The question was which of these 13 crystals of two elements has a band gap of 6.10 eV, give or take 0.20 eV. I ran the candidates one by one with PBE in GPAW 26.7.0. The structures were relaxed with r2SCAN before these calculations.

Here are the candidates with their known mean atomic masses:

| candidate | mean atomic mass (u) |
|---|---|
| LiI (Cmcm) | 66.9 |
| Li4Pt (Im-3m) | 44.6 |
| TiO2 (P6_222) | 26.6 |
| TaC (P6_3mc) | 96.5 |
| LiCl (rock salt) | 21.2 |
| TaMo3 (R-3m) | 117.2 |
| PtS (P4_2/mmc) | 113.6 |
| BeF2 (fluorite) | 15.7 |
| BeSe (P4_2/mnm) | 44.0 |
| Al6O (R-3m) | 25.4 |
| CuAu (P4/mmm) | 130.3 |
| ScN (zinc blende) | 29.5 |
| TiW (CsCl type) | 115.9 |

Earlier results for crystals of two elements show that those with a higher mean atomic mass mostly have a smaller band gap. I used that to pick the next candidate.

The first run was for ScN. It gave a band gap of 2.40 eV. The result was below the target. So I went to a lower mean atomic mass and chose BeF2 (15.7 u). That gave 6.22 eV. That matches 6.10 eV within the tolerance. This is the one. It took two runs.